Which of 14 crystals that contain selenium has a band gap of 2.1 eV, within 0.1 eV? The band gap is calculated with G0W0@r2SCAN in VASP, one candidate at a time. Structures used here come from an earlier relaxation with r2SCAN+D3(BJ). Known values of mean atomic mass for all candidates:

| candidate | mean atomic mass (u) |
|---|---|
| GaInSeS2 (Cmc2_1) | 66 |
| Ga2TeSe (P-3m1) | 87 |
| In2TeSe (P-3m1) | 109 |
| GaSe (P6_3mc) | 74 |
| InSe (R3m) | 97 |
| WMo3SeS7 (Cm) | 65 |
| H2Se6C7 (P-1) | 37 |
| In2TeSe (R3m) | 109 |
| AlIn7Se8 (Cm) | 91 |
| WMo3Se4S4 (Cm) | 76 |
| WMo3Se6S2 (Cm) | 84 |
| WMo3Se8 (Imm2) | 92 |
| AlSe (P6_3mc) | 53 |
| InSe (P6_3mc) | 97 |

In earlier results for crystals that contain selenium, those whose mean atomic mass is higher mostly have a smaller band gap. The selection follows this rule, restricted to crystals that contain selenium.

First candidate: WMo3Se4S4, giving 1.3 eV.

The next candidate, H2Se6C7, has a lower mean atomic mass of 37 u and gives 2.3 eV.

Drawing a straight line through the last two results gives a mean atomic mass near 45 u. AlSe, with 53 u, is the closest left and gives 2.2 eV.

This crystal is the one that was looked for. No further candidates are checked.